# Dependence of the mean nearest-neighbour distance of BP (zinc blende) on the pressure and choice of a working point

The question here is which pressure gives BP (zinc blende) a mean nearest-neighbour distance of 1.98 Å, to within 0.01 Å. Calculations with PBE, run in SIESTA, are used to answer it. We can perform runs at 0, 5, 10 and 20 GPa, but at no other settings.

Starting at 10 GPa, the result is 1.95 Å.

The present result is too low, and pressure usually brings the atoms closer together. This points to 5 GPa as the next setting. There the value comes out at 1.96 Å.

Assuming a straight-line dependence through the last two runs, the target would be met at about -5.0 GPa. At 0 GPa, the nearest available setting, the result is 1.98 Å.

The result lies close enough to the target of 1.98 Å, and the search stops after three runs.